### Search for the biaxial strain in the (100) plane that gives Cd4TeSeS2 (Amm2) a target in-plane stress

The question is at which biaxial strain in the (100) plane the in-plane stress of Cd4TeSeS2 (Amm2) reaches -1.2 GPa, within 0.1 GPa. Calculations with r2SCAN in VASP 6.6.1 answer it. Runs are possible only at the following settings: -1.6, -0.8, +0.8 and +1.6 %.

A first run at -0.8 % gives -0.6 GPa.

Status: the value is too high. Known relation: more stretching needs more tensile stress. Next setting: -1.6 %. Result: -1.2 GPa. At -1.6 % the value is -1.2 GPa. This is close enough to -1.2 GPa. In total, two runs were made.